For Fe3Co3Si2 (R3m), we want the biaxial strain in the (0001) plane that gives a maximum atomic spin moment of 2.655 μB within 0.005 μB. Calculations with PBEsol in VASP settle this. We can run the calculations at -4.5, -3, -1.5 and 0 %, and at no other settings.

At −4.5 %, the first result is 2.585 μB. An extreme setting was used first, and the result was too low. The remaining candidates all lie on one side of it. Next is −3 %, with a result of 2.622 μB. A linear estimate from the last two runs puts the target near −1.7 %. We run at −1.5 %, the closest setting available, and get 2.656 μB. This result is close enough to 2.655 μB, so we stop here.